The question here is at which biaxial strain in its plane the minimum direct gap of TiSnS4 (single layer) reaches 0.866 eV, within 0.007 eV. We answer it with calculations using r2SCAN in GPAW. The crystal structures were relaxed beforehand with a different method, PBE. Results can be looked up for the settings 0, +1.2, +2.4 and +4.8 %, but not for any intermediate setting.

At 0 %, the first run gives 1.013 eV. The first run was made at an extreme setting, and the result was above the target. Only one side of the range is left to try. With +1.2 % the value is 1.000 eV.

Right direction, not far enough. The next run is at +4.8 %, which gives 0.870 eV. That is close enough to the target of 0.866 eV, and the search ends after three runs.